We search 10 elemental crystals for a Grüneisen parameter of 1.381, within 0.070. Each candidate is calculated in turn with PET-OMAD-S in UPET.

The shear modulus of each candidate is known from earlier calculations:

```
candidate  structure  shear modulus (GPa)
Cu              R-3m                   53
Ru               hcp                  192
Cr               bcc                   93
Sr               fcc                    6
Na               hcp                    3
W                bcc                  119
Mn               fcc                   80
Pd               fcc                   32
In              Cmce                   13
Sr               bcc                    8
```

For elemental crystals, a higher shear modulus mostly goes with a larger Grüneisen parameter. The choice of candidate follows this. The first candidate is Pd. Its Grüneisen parameter comes out at 2.966. The result exceeds the target. We move to Na, with a lower shear modulus of 3 GPa, and get 1.081. From a straight line through the last two points, the target lies near a shear modulus of 8 GPa. We take Sr (bcc), at 8 GPa, and get 1.381. This crystal is the one that was looked for.